**Screening crystals that contain aluminium for a target extinction coefficient at 193 nm**

This page tracks a search through 13 crystals that contain aluminium for an extinction coefficient at 193 nm of 1.752 within 0.080, with each candidate calculated separately in VASP at the PBEsol level. Below is the band gap of every candidate as obtained in earlier calculations.

| candidate | band gap (eV) |
|---|---|
| Ti3NbAl12 (Im-3m) | 0.0 |
| Na3Al2AgB2S8 (C2) | 2.5 |
| Sc2AlAg3O6 (C2/m) | 2.0 |
| AlGaTeS2 (Pmm2) | 2.2 |
| Ta3NbAl12 (Im-3m) | 0.0 |
| La2AlInO6 (R-3) | 4.1 |
| AlCuSe2 (P6_3/mmc) | 0.9 |
| AlCuS2 (I-42d) | 1.8 |
| AlInTe2 (Pnma) | 0.0 |
| AlAgSe2 (I-42d) | 1.1 |
| AlAgO2 (R3m) | 0.0 |
| Al6AsN5 (P31m) | 2.7 |
| LaScAl2O6 (P-3m1) | 3.5 |

Earlier results for crystals that contain aluminium show that those with a larger band gap mostly have a lower extinction coefficient at 193 nm, and this guides which candidate to try next.

For AlCuSe2, the first candidate, the calculation yields 2.295. Because the result is too high, we choose Sc2AlAg3O6 next, whose band gap of 2.0 eV is larger. Its value is 0.946. Drawing a straight line through the two latest results suggests a band gap of roughly 1.3 eV. The closest remaining crystal is AlAgSe2, at 1.1 eV, which yields 2.064. From a straight line through the previous two points, the target should correspond to a band gap near 1.4 eV. AlCuS2, with 1.8 eV, is the closest candidate left and comes out at 1.806. This is the crystal we were looking for, so the search ends here, after four runs.